### On the share of P replaced by Se needed for a given maximum gap near the Fermi level in SiGeP2 (sheet)

The question here is the share of P replaced by Se at which SiGeP2 (sheet) attains a maximum gap near the Fermi level of 1.1 eV, within 0.1 eV, and it is answered by calculations with PBE in GPAW 26.7.0. Runs could be performed at 0, 5.56, 8.33 and 16.67 % and at no other settings.

The search begins at 8.33 %, which gives 1.4 eV. Too high as it stands, the result leaves the direction open, so the next run is placed at 16.67 %. It gives 1.1 eV. Since this is within the tolerance of the target value, the search was complete after two runs.